### Matching a set electron affinity within a group of films that contain aluminium

There are 16 films that contain aluminium to choose from. We look for one with an electron affinity of 4.213 eV, within 0.050 eV. The electron affinity is calculated with PBEsol in Quantum ESPRESSO 7.5, one candidate at a time. Earlier calculations give the band gap of every candidate. These values are listed below.

| candidate | crystal structure | film | band gap (eV) |
|---|---|---|---|
| AlGaIn3P5(11-20) | R3m | 6.1 Å | 0.55 |
| AlGa2P3(100) | I-4m2 | 5.8 Å | 0.35 |
| AlInCu2O4(010) | C2/m | 4.6 Å | 0.44 |
| Al2Ga3Sb4As(100) | Imm2 | 8.6 Å | 0.48 |
| Al3Ga3Sb2As3P(010) | Cm | 6.1 Å | 0.21 |
| Al5P3N2(110) | – | 10 Å, N at the surface | 0.24 |
| Al2InP3(11-20) | P3m1 | 4.0 Å | 2.05 |
| AlGaSbP(11-20) | P3m1 | 4.1 Å | 1.55 |
| AlGa2InS6(010) | Cm | 5.5 Å | 1.61 |
| Al2GaP2N(11-20) | P3m1 | 3.6 Å | 1.81 |
| Al2SbP(11-20) | P3m1 | 8.2 Å | 1.22 |
| Al5As4P(100) | Imm2 | 4.0 Å | 1.94 |
| ScAl5O9(0001) | – | 13 Å, Sc at the surface | 1.85 |
| AlGa2SbP2(11-20) | P3m1 | 6.0 Å | 0.19 |
| Al2GaIn3N6(010) | Cm | 14.9 Å | 0.73 |
| AlSb(10-10) | wurtzite | 11.3 Å | 0.97 |

We know something about films that contain aluminium from earlier results. When their band gap rises, their electron affinity mostly falls. So a candidate with a larger band gap likely has a smaller electron affinity.

1. Al5P3N2(110) is calculated first. Its electron affinity is 4.546 eV.
2. We are above the target. Next is Al2Ga3Sb4As(100), with a larger band gap of 0.48 eV. Its result is 4.217 eV.

This crystal meets the tolerance. The search ends after two runs.